We search 11 crystals that contain hafnium for a formation energy of −2.9271 eV/atom, with a tolerance of 0.1000 eV/atom, calculating one candidate at a time with PBEsol in VASP. Earlier calculations have already provided the mean nearest-neighbour distance for all the candidates, which are listed here.

| candidate | structure | mean nearest-neighbour distance (Å) |
|---|---|---|
| ZrHf3Se8 | Amm2 | 2.6503 |
| HfPtSi2 | Pmmm | 2.6987 |
| HfVO4 | Pmn2_1 | 1.9023 |
| Ba3HfSnO7 | I4mm | 2.2361 |
| Ca3Hf3Ge2C2 | P-4m2 | 2.4363 |
| HfTaSiO6 | Imm2 | 2.0020 |
| SrHfO3 | R-3c | 2.1572 |
| Hf2Ti2CN3 | R3m | 2.1761 |
| Zr3HfPb4O12 | I4mm | 2.1294 |
| HfTiCu3 | P4mm | 2.5973 |
| Hf8N5 | P-4m2 | 2.1919 |

Among crystals that contain hafnium, a larger mean nearest-neighbour distance has mostly gone with a higher formation energy in earlier results. This helps us decide which candidate to try. The first candidate is HfTaSiO6, whose formation energy comes out at −2.6450 eV/atom. The result is above the target, so we move to a crystal with a smaller mean nearest-neighbour distance. We choose HfVO4 (1.9023 Å), which gives −2.9655 eV/atom. That is within the tolerance, so the search ends here after two runs.